**SrAl2GaSi (P-3m1): tuning the mean nearest-neighbour distance through the strain along [1-100] under uniaxial stress**

The task is to find the strain along [1-100] under uniaxial stress that brings the mean nearest-neighbour distance of SrAl2GaSi (P-3m1) to 2.6882 Å, within 0.0008 Å. Each run is a calculation with PBE in the unnamed plane-wave code. Runs are possible at -2, -1, 0, +1 and +2 %, and at no other setting.

A first calculation at 0 % yields 2.7014 Å. The current value is too high. We recall that stretching a crystal usually moves its atoms apart. This points to -2 % as the next setting, and the calculation gives 2.6879 Å. The target of 2.6882 Å is thus met. The search required two runs.